This search runs through 13 crystals that contain barium one by one. It stops at a volume per atom of 35.5 Å³, within 0.8 Å³. All calculations use RPBE in SIESTA.

The mean atomic mass of all candidates is already at hand:

```
candidate                  mean atomic mass (u)
Ba3Ti2NbO9 (Cmmm)                            50
BaBiO3 (cubic perovskite)                    79
BaPbSO (R3m)                                 98
Cs2BaZrS4 (P-3m1)                            78
Ba2ZrHfO6 (I4/m)                             64
Cs2BaTiS4 (P-3m1)                            72
Ba2HfTiO6 (Fm-3m)                            60
BaIrO3 (cubic perovskite)                    76
Cs2BaHfS4 (P-3m1)                            89
BaCo2As2 (I4/mmm)                            81
Ba2AgAuBi2 (P-3m1)                          166
BaNi2As2 (C2/m)                              81
Ba2NbAlO6 (Fm-3m)                            49
```

Earlier results for crystals that contain barium show a trend. Those with a higher mean atomic mass mostly have a larger volume per atom. This guides the choice.

1. The first candidate is BaCo2As2. Its volume per atom comes out at 20.8 Å³.
2. The result falls short of the target. So the search moves to a higher mean atomic mass, picking Ba2AgAuBi2 (166 u). The result is 35.4 Å³.

This crystal meets the target of 35.5 Å³. The search stops.